## Screening films that contain zinc for a target band gap

To find a band gap of 1.986 eV, within 0.090 eV, among 13 films that contain zinc, we calculate the band gap of single candidates in turn, with PBE in GPAW. The mean nearest-neighbour distance of each candidate is known from earlier calculations and is listed below.

```
candidate	crystal structure	film	mean nearest-neighbour distance (Å)
ZnAs(010)	Pbca	3.7 Å	2.4342
K4ZnP2(11-20)	R-3m	14.1 Å	2.7971
ZnS(11-20)	wurtzite	5.8 Å	2.2936
ZnGa8Pt(010)	C222	17.3 Å	2.5833
ZnCd2SeS2(11-20)	P3m1	4.1 Å	2.4017
Zn3Se2O(10-10)	–	10 Å, O at the surface	2.2210
ZnHgSeS(11-20)	R3m	8.3 Å	2.3984
MnZnSO(11-20)	P3m1	5.5 Å	2.0359
Ca2ZnPt(010)	Amm2	4.2 Å	2.7013
ZnGeSeC(11-20)	R3m	7.1 Å	2.0752
ZnHg2(0001)	–	7 Å, Hg at the surface	2.6325
ZnP2O6(001)	C2/c	7.1 Å	1.5843
ZnGeP2(110)	I-42d	9.7 Å	2.3345
```

We let earlier results for films that contain zinc guide the choice. In those, a larger mean nearest-neighbour distance mostly came with a smaller band gap. Our first candidate, ZnAs(010), has a band gap of 1.137 eV. Since we are below the target, we choose a crystal with a smaller mean nearest-neighbour distance. ZnGeSeC(11-20), at 2.0752 Å, gives 0.652 eV. Here the rule of thumb fails: the result for ZnGeSeC(11-20) moved away from the target. The mean nearest-neighbour distance alone does not fix the outcome, and we keep searching. Since we are below the target, we choose a crystal with a smaller mean nearest-neighbour distance. ZnP2O6(001), at 1.5843 Å, gives 1.968 eV. This is the crystal we were looking for, and the search ends here after three runs.